The search covers 8 crystals of two elements for a band gap of 10.723 eV ± 0.200 eV. Each candidate is calculated separately with DD-RSH-CAM in VASP. Geometries come from an earlier relaxation with PBEsol.

Known mean atomic mass for all candidates is listed below.

```
candidate,structure,mean atomic mass (u)
SiO2,P4_12_12,20.03
ZnO,zinc blende,40.69
MgO,rock salt,20.15
Sc2Se3,P-3m1,65.37
Y2Se3,P-3m1,82.95
GeO2,P4_12_12,34.88
PbF2,Pnma,81.73
ZnO,rock salt,40.69
```

Earlier results for crystals of two elements mostly pair a higher mean atomic mass with a smaller band gap. The next candidate is chosen on that basis.

First run: GeO2, giving 7.845 eV. To raise the value, SiO2 (mean atomic mass 20.03 u, so lower) is tried: 10.732 eV. This is close enough to 10.723 eV. The crystal sought has been found after two runs.